Calculations with PBE in GPAW determine which share of Se replaced by Te brings the density of Zn2CdSe3 (P3m1) to 5.51 g/cm³, within 0.01 g/cm³. The settings at which a run can be performed are 0, 33.3, 66.7 and 100 %, and no intermediate values are available.

Starting point: 66.7 %, with a result of 5.43 g/cm³. Too low. A second run at 33.3 % is needed to see which way the value moves. It gives 5.33 g/cm³. A straight line through the last two runs reaches the target at about 93 %. The nearest available setting is 100 %, which gives 5.51 g/cm³. With this result inside the tolerance of the target, the search is complete.